Among 10 crystals of three elements, which one has a density equal to 7.75 g/cm³, to within 0.10 g/cm³? We answer this by calculating the density of candidates in turn, using PBE in VASP. We start from the following table, which gives the known mean atomic mass of each candidate.

```
candidate  structure  mean atomic mass (u)
Nb8As7P           P1                 81.17
In3Sb2As          Cm                110.48
ZnSnN2        Pna2_1                 53.03
HfSi5N8           Pm                 30.78
Al2GaF9        P-3m1                 24.56
BaTiO2           R3m                 54.30
CaMgO2        P4/mmm                 24.10
CoCuAs4          P-1                 70.36
Rb2SnF6        P-3m1                 44.85
GeSnO4           I-4                 42.56
```

Earlier results for crystals of three elements show that those with a higher mean atomic mass mostly have a higher density. We use this to guide the choice. The first candidate is CoCuAs4, whose density comes out at 6.59 g/cm³. The result is below the target. The next candidate should have a higher mean atomic mass, and Nb8As7P, at 81.17 u, gives 7.71 g/cm³. With this result we have found the crystal sought, and the search ends.